Search for the shear strain between [1-100] and [11-20] that gives BP (wurtzite) a target mean nearest-neighbour distance

The shear strain between [1-100] and [11-20] is to be found at which BP (wurtzite) has a mean nearest-neighbour distance of 1.9419 Å, within 0.0010 Å. Calculations are done with HSE06 in VASP 6.6.1. Calculations are possible at 0, +2.25, +4.5 and +6.75 % and at no other setting.

A first run at 0 % gives 1.9514 Å. The result from the first run, made at one end of the settings, is too high. The search is thus confined to one side, and +2.25 % follows. The value obtained is 1.9416 Å. This is close enough to the target. The search was completed in two runs. Interpolation between runs puts exactly 1.9419 Å at about +2.18 %.